The aim is to identify, among 8 crystals of the NiAs type, one with a bulk modulus of 75.8 GPa (within 7.0 GPa), calculating candidates one after another with PBE in SIESTA 5.4.2. Each candidate's mean nearest-neighbour distance has been obtained in earlier calculations. The values are summarised in the following table.

| candidate | mean nearest-neighbour distance (Å) |
|---|---|
| HfN | 2.2802 |
| ZrN | 2.3039 |
| SiGe | 2.6565 |
| GaAs | 2.7252 |
| TiN | 2.1324 |
| ScN | 2.2638 |
| NbP | 2.5492 |
| TiSi | 2.5896 |

Since, for crystals of the NiAs type, a larger mean nearest-neighbour distance has mostly been found together with a lower bulk modulus, this trend served as a guide for the choice.

1. To begin, TiSi is taken, giving a bulk modulus of 106.9 GPa.
2. As the value is above the target, SiGe is chosen next for its larger mean nearest-neighbour distance of 2.6565 Å, and it gives 74.7 GPa.

This crystal is therefore the one sought, and the search ends here.